Which pressure gives NaCl (rock salt) a density of 3.70 g/cm³ within 0.10 g/cm³? Calculations with PBE in the unnamed code answer this. Calculations are available only at -2, -1, 0, 3, 7, 15, 30, 50, 75 and 100 GPa.

A first calculation at -1 GPa returns 2.00 g/cm³. The search moves to 15 GPa, because the value is too low and pressure raises the density. The result there is 2.86 g/cm³. The last two runs, joined by a straight line, point to about 30.6 GPa. At 30 GPa, the nearest setting available, the result is 3.29 g/cm³. By a linear estimate, the target lies at about 44.3 GPa. The next run uses 50 GPa, the nearest available, and gives 3.70 g/cm³. With the result this close to 3.70 g/cm³, within the tolerance, no further runs are needed. The search took four runs.